## The band gap of crystals that contain caesium: locating a crystal with a wanted value

The question is which of 14 crystals that contain caesium has a band gap of 0.6 eV, within 0.1 eV. It is answered by calculating the band gap of the candidates one by one, with PBEsol+D3(BJ) in GPAW 26.7.0. For the relaxation of the crystal structures, which was done before these calculations, r2SCAN had been used.

Each candidate has a known mean atomic mass, and these values are listed in the following table.

```
candidate,structure,mean atomic mass (u)
CsBaI3,Pnma,130.2
Cs3P2Br9,P-3m1,84.3
Cs2AuPBr6,P4/mmm,97.3
CsKF2,P4/mmm,52.5
Cs3P2Cl9,P-3m1,55.7
Cs3RbLi2In2Cl12,R3m,57.7
Cs2NaLaCl6,P4/mmm,64.0
CsRbAl2As2O7,Imm2,41.1
CsRbLiInCl6,R3m,55.3
Cs2Al2As2O7,Imm2,44.7
CsRb3Li2In2Cl12,R3m,52.9
Cs3HF2,Immm,73.0
Cs3P2Br4Cl5,P1,68.4
Cs2Rb2Au7Sn2,R3m,157.9
```

From earlier results it is known that, for crystals that contain caesium, the band gap is mostly smaller when the mean atomic mass is higher. This rule, which is limited to crystals that contain caesium, is followed here.

1. The search is started with CsRbLiInCl6. Its band gap comes out as 3.3 eV.
2. The result lies above the target. For this reason Cs2AuPBr6 is taken next, as its mean atomic mass is higher (97.3 u). A value of 0.0 eV is obtained.
3. By a linear estimate through the last two points, a mean atomic mass of about 89.7 u would be needed. Of the candidates not yet calculated, Cs3P2Br9 comes nearest, at 84.3 u, and its result is 1.7 eV.

The search ends without a match. From the results obtained so far and the rule used to guide the search, the wanted crystal is expected to have a mean atomic mass between 84.3 u and 97.3 u, but none of the untried candidates falls in that range. The closest result, 0.0 eV, was obtained for Cs2AuPBr6.